The search covers 13 films with (001) faces and seeks an electron affinity of 4.62 eV, within 0.10 eV. The electron affinity of each candidate is calculated separately with PBE in Quantum ESPRESSO.

Earlier calculations give the band gap of each candidate, listed in the following table.

```
candidate,crystal structure,film,band gap (eV)
GeTe(001),Pnma,6.4 Å,0.63
RuP4(001),P-1,18.8 Å,0.42
Rb5H4Cl(001),I4/mmm,12.4 Å,2.78
HfO2(001),I4_1/amd,13.2 Å,3.61
NaH(001),rock salt,7.2 Å,3.22
RuTe2(001),Pa-3,9.7 Å,0.45
SnF2(001),P4_12_12,10.6 Å,3.26
NaSb(001),P2_1/c,11.2 Å,0.82
SrZrO3(001),Pnma,5.8 Å,3.34
TaNO(001),C2/m,19.3 Å,1.70
CsBSe3(001),P2_1/c,6.1 Å,1.53
Nb3N5(001),Cmcm,10.3 Å,0.91
ZrHfO4(001),P2_1/c,5.4 Å,3.51
```

For films with (001) faces, earlier results indicate that the band gap and the electron affinity mostly move in opposite directions: a larger band gap tends to accompany a smaller value of electron affinity. The choice of candidates follows this.

The calculation for TaNO(001), taken first, yields 4.34 eV. This result is too low, so the next candidate has a smaller band gap: CsBSe3(001), with 1.53 eV. It gives 2.97 eV. Contrary to the rule of thumb, CsBSe3(001) lies further from the target than the previous candidate. Other factors besides the band gap evidently matter, and the search goes on. To raise the value, the next candidate is RuP4(001), with a smaller band gap of 0.42 eV. Its result is 4.65 eV. This is the crystal that was looked for, and the search ends.